**Matching a target longitudinal speed of sound within crystals that contain indium**

This report follows a search among 12 crystals that contain indium. The target is a longitudinal speed of sound of 4.300 km/s within 0.050 km/s, and we calculate each candidate with PBEsol in VASP. Earlier calculations provide the mean nearest-neighbour distance of each candidate, listed below.

| candidate | mean nearest-neighbour distance (Å) |
|---|---|
| In2Ir (P4/mmm) | 2.785 |
| YInAg2 (Heusler) | 2.978 |
| Al2InAs2P (I-4m2) | 2.457 |
| InAlSb2 (R3m) | 2.707 |
| GaInS3 (R32) | 2.474 |
| LuIn2Ge (P4/mmm) | 3.008 |
| Ga3InSbAs2P (Pmm2) | 2.445 |
| AlIn2As2N (Imm2) | 2.323 |
| In3Ni2Au (Cmmm) | 2.648 |
| LiInGe (half-Heusler) | 2.723 |
| GaIn3As3P (R3m) | 2.545 |
| AlGaIn2Sb4 (R3m) | 2.701 |

Earlier results for crystals that contain indium show that those with a larger mean nearest-neighbour distance mostly have a lower longitudinal speed of sound, and this guides the choice. We start with Ga3InSbAs2P, which gives 4.625 km/s. We are above the target and move to a larger mean nearest-neighbour distance: GaIn3As3P, at 2.545 Å, yields 4.319 km/s. This crystal meets the criterion, and the search closes.